To identify a crystal with a band gap of 4.132 eV (tolerance 0.200 eV) among 11 crystals that contain silicon, candidates were calculated sequentially with BLYP in SIESTA. Known values of the mean atomic mass for all candidates are given in the following table.

```
candidate   structure  mean atomic mass (u)
HfSi             Pnma                   103
NiSi            P2_13                    43
Mg3ZnSi4N8         P1                    23
HfSiO4           Cmmm                    45
TiSiO4           Cmmm                    23
HfSiS          P4/nmm                    80
V3Si            Pm-3n                    45
ZrSiO4         I4_1/a                    31
SiGeN2O            Cc                    29
K2SiF6          Fm-3m                    24
SiC          wurtzite                    20
```

In earlier results for crystals that contain silicon, mean atomic mass and band gap mostly change in opposite directions. Candidates are chosen accordingly.

The first candidate is HfSiS. Its band gap comes out as 0.000 eV. The result falls short of the target. The next candidate has a lower mean atomic mass: ZrSiO4 (31 u), which gives 3.995 eV. This crystal is the one sought, and the search ends.